This part concerns LaTbCo4 (F-43m). Using PBEsol calculations in the unnamed code, I search for the share of Co replaced by Fe at which its lattice parameter a is 7.1464 Å, give or take 0.0060 Å. I have set up calculations at 0, 25, 50, 75 and 100 % only. Settings between these values are not possible.

At 25 % I get 7.1051 Å. This is too low. One run does not tell me which direction to go, so I made a second run at 75 %, which gives 7.1627 Å. From a straight line through the two most recent points, the target should be near 61 %. Running at 50 %, the closest available setting, gives 7.1350 Å. The search stops here without success. Between the neighbouring settings 50 % and 75 %, the result passes the target of 7.1464 Å, but neither of them comes within the tolerance. Of the two, 50 % is closer, giving 7.1350 Å. Linear interpolation between their results puts the target at about 60 %.